To find the biaxial strain in the (11-20) plane at which CrW4 (R-3m) had a mean nearest-neighbour distance of 2.6407 Å, within 0.0040 Å, a series of PBE calculations was run in VASP 6.6.1. Runs could be performed only at -3, -2, -1 and 0 %.

The search began at 0 %, which gave 2.6991 Å. Because stretching a crystal usually moves its atoms apart, and the value obtained so far was too high, the appropriate next setting was -1 %. It gave 2.6722 Å. A straight line through the last two runs reached the target at about -2.2 %. The nearest available setting was -2 %, which gave 2.6415 Å. The search was therefore finished, having reached 2.6407 Å within the tolerance.